### Searching crystals of space group R3 for a chosen estimated Vickers hardness

The task is to find, among 12 crystals of space group R3, a crystal whose estimated Vickers hardness is 41.1 GPa, to within 0.6 GPa. Each candidate is calculated in turn with GFN1-xTB in tblite. For each candidate, the volume per atom is known from earlier calculations:

```
candidate    volume per atom (Å³)
Ge7C5                       14.51
Si5SnC6                     11.57
Si6Ge7Sn                    23.64
AlGa7Sb2As6                 22.69
In7As6P                     27.87
AlGa5As6                    23.62
Ga5InAs6                    24.15
Al8AsP7                     19.79
Ge7Sn5                      27.02
Al5InAsP5                   22.22
B6PN5                        6.88
In8AsP7                     23.80
```

For crystals of space group R3, a larger volume per atom has mostly gone together with a lower estimated Vickers hardness in earlier results. We use this to decide which candidate to try. For the first candidate, AlGa7Sb2As6, the estimated Vickers hardness is 4.5 GPa. Below the target: a smaller volume per atom is needed, and B6PN5, at 6.88 Å³, gives 41.3 GPa. With 41.3 GPa, B6PN5 reaches the target of 41.1 GPa, after two runs in all.